How I found the strain along [0001] under uniaxial stress for a chosen band gap in ScInN2 (R-3m)

I searched for the strain along [0001] under uniaxial stress at which the band gap of ScInN2 (R-3m) comes to 1.89 eV, with a tolerance of 0.01 eV, running PBEsol in the unnamed plane-wave code. The only settings I can do runs at are -2.25, -1.5, -0.75 and 0 %.

At −2.25 % the first calculation gives 1.93 eV.

With the first run placed at one end of the range of settings and its result too high, all remaining candidates lie on a single side. Among them, −1.5 % comes next, and it gives 1.92 eV.

The change was in the right direction, just too small, so the next run was at −0.75 %, which gives 1.89 eV.

That is within the tolerance, so I stopped there.